# Search among crystals of four elements for a target maximum zone-centre phonon frequency without LO shift

The question is which of 10 crystals of four elements has a maximum zone-centre phonon frequency without LO shift equal to 578 cm⁻¹ to within 30 cm⁻¹. Candidates are calculated one after another with MACE-MPA-0+D3(BJ), using MACE. Each candidate is listed with its mean atomic mass, which does not need to be calculated.

\begin{tabular}{lrr}
\hline
candidate & structure & mean atomic mass (u) \\
\hline
Al4SbAsP2 & P-42m & 45.8 \\
W3MoSe2S6 & Cm & 83.1 \\
Mg4HfSiO8 & F-43m & 30.8 \\
Cs2Zn3N2O & P6/mmm & 63.2 \\
ZrSi4GeO12 & C2 & 26.0 \\
YMgGaO4 & I4mm & 35.3 \\
K2LaAlTe4 & C2/m & 94.3 \\
Na2ZnSiO4 & C222\_1 & 25.4 \\
CaAgPO4 & Cmcm & 34.7 \\
KLaHf2O6 & Pmm2 & 63.1 \\
\hline
\end{tabular}

For crystals of four elements, earlier results indicate that mean atomic mass and maximum zone-centre phonon frequency without LO shift mostly move in opposite directions: a higher mean atomic mass goes with a lower maximum zone-centre phonon frequency without LO shift. This relation is used to select candidates.

Run 1, K2LaAlTe4: 192 cm⁻¹. To raise the result, Cs2Zn3N2O is chosen, whose mean atomic mass is lower (63.2 u). Its value is 785 cm⁻¹. Above target. Selecting a higher mean atomic mass: W3MoSe2S6, mean atomic mass 83.1 u, result 426 cm⁻¹. The search ends here without a candidate. According to the rule that guided it and the values computed so far, the wanted crystal would have a mean atomic mass from 63.2 u to 83.1 u, and none of the candidates not yet computed lies in that interval. Of the crystals computed, W3MoSe2S6 came closest, at 426 cm⁻¹.